Searching crystals of four elements for a wanted bulk modulus

The task is to find, among 10 crystals of four elements, a crystal with a bulk modulus of 196.14 GPa within 6.00 GPa. We calculate one candidate after another with PET-OMat-S, using UPET 0.3.1. Each candidate's mean nearest-neighbour distance is known from earlier calculations. The values are as follows.

```
candidate    structure  mean nearest-neighbour distance (Å)
NbVBi2O8         I-4m2                                 1.91
Co2Pt2SiGe          Pm                                 2.38
Ga3InBBi5          R3m                                 2.70
CdAg2SiTe4        Aem2                                 2.67
Sc3AlInN5         C2/c                                 2.18
Al4CoNi2Rh        Imma                                 2.51
TiSn3Te4S4         R3m                                 2.64
Zr2NbNiSi4          Pm                                 2.49
Zr3CoNi4Si4         Pm                                 2.42
Ni3PdSiGe3          Pm                                 2.38
```

Among crystals of four elements, a larger mean nearest-neighbour distance mostly goes with a lower bulk modulus, according to earlier results. This guides which candidate I pick next.

The first candidate is Zr3CoNi4Si4, and its bulk modulus is 160.92 GPa. With the result below the target, we turn to a smaller mean nearest-neighbour distance. The candidate Co2Pt2SiGe has a mean nearest-neighbour distance of 2.38 Å and gives 184.42 GPa. To raise the result, we look for a crystal with a smaller mean nearest-neighbour distance. Sc3AlInN5, at 2.18 Å, gives 197.27 GPa. The search stops here, after three runs, because this crystal meets the target closely enough.